At what pressure does ZnAu2GeS4 (I-42m) reach a mean nearest-neighbour distance of 2.319 Å, within 0.002 Å? To find out, I run calculations with PBEsol in GPAW. The calculations can be set up at 0, 1.5, 3, 4.5 and 6 GPa, and at no other settings.

At 0 GPa the result is 2.333 Å. So far the result is too high. It is known that pressure usually brings the atoms closer together. That points to 3 GPa as the next setting, and it gives 2.308 Å. Linearly, the last two runs point to about 1.7 GPa. The run at 1.5 GPa, as close as the settings allow, gives 2.320 Å. The result is within the tolerance, so no further runs are needed. The search took three runs in total.

The runs described so far are listed below in the order in which they were done.

```
pressure (GPa)  mean nearest-neighbour distance (Å)
0                                             2.333
3                                             2.308
1.5                                           2.320
```